**Selecting one of the crystals of space group Imm2 by its formation energy**

This memo covers a search through 14 crystals of space group Imm2 for a formation energy of −3.5297 eV/atom, with a tolerance of 0.1000 eV/atom. I run WC calculations in SIESTA on one candidate at a time. The table below lists the volume per atom of each candidate from earlier calculations.

| candidate | volume per atom (Å³) |
|---|---|
| Al3Co | 13.7 |
| GeSb2Te2Se2 | 29.3 |
| Al5As3P2 | 22.2 |
| SiGe2SnO8 | 9.9 |
| CoRu3 | 12.7 |
| HfTi2SnO8 | 11.4 |
| Ga5As3P2 | 22.1 |
| Ti2NbSnO8 | 11.4 |
| Al3Ga2As4P | 22.8 |
| Hf2TaC | 16.2 |
| In5As3P2 | 27.6 |
| GaIn2SbAs2 | 28.8 |
| Ga5Sb2As3 | 25.4 |
| LaYAl2O6 | 10.6 |

For crystals of space group Imm2, earlier results link a larger volume per atom to a higher formation energy in most cases. That guided which candidate I took.

The first calculation, for In5As3P2, gives a formation energy of −0.2074 eV/atom. The value lies above the target, which points to a smaller volume per atom. The next candidate is LaYAl2O6, with 10.6 Å³, and it yields −3.4913 eV/atom. That is within tolerance of the target, so this is the crystal the search was for.